We want the pressure that brings the maximum zone-centre phonon frequency without LO shift of InN (wurtzite) to 569 cm⁻¹, with a tolerance of 2 cm⁻¹. To find it, we run calculations with PBEsol in VASP at several settings. Keep in mind that results can be obtained for 0, 1.5, 3 and 6 GPa only, so those are the settings we can check.

As a starting point we take 0 GPa, which gives 560 cm⁻¹. We began at one end of the range and got a value below the target. The search can only continue in one direction now. Trying 1.5 GPa gives 569 cm⁻¹. The result falls within the tolerance, so the search is finished after two runs.